Matching a target mean nearest-neighbour distance among crystals that contain mercury

The search looked for a mean nearest-neighbour distance of 2.04 Å, within 0.02 Å, among 12 crystals that contain mercury. Each candidate was calculated in turn in the unnamed code at the r2SCAN+SOC level.

The candidates are listed below with their known mean atomic mass.

| candidate | mean atomic mass (u) |
|---|---|
| Cu2HgPbTe4 (I-42m) | 130.7 |
| CdHgTeS (P3m1) | 118.2 |
| HgZnTe2 (P-4m2) | 130.3 |
| Li2HgPbTe4 (I-42m) | 116.5 |
| HgCdSe2 (Cm) | 117.7 |
| HgS (zinc blende) | 116.3 |
| Cu2HgGeS4 (I-42m) | 66.1 |
| Nb2Hg2O7 (Fd-3m) | 63.5 |
| HgPbS2 (P-4m2) | 118.0 |
| AlCu5Hg2 (I4/mmm) | 93.2 |
| Zn3HgTe4 (P-43m) | 113.4 |
| ZnHgSe2 (Cm) | 106.0 |

In earlier results for crystals that contain mercury, those with a higher mean atomic mass tended to have a larger mean nearest-neighbour distance. Candidates were chosen with this in mind.

The search began with HgPbS2, which gave 2.64 Å. A candidate with a lower mean atomic mass was needed because the result was too high. Nb2Hg2O7, with 63.5 u, gave 2.05 Å. With this result the crystal sought was found, and no further candidates were calculated.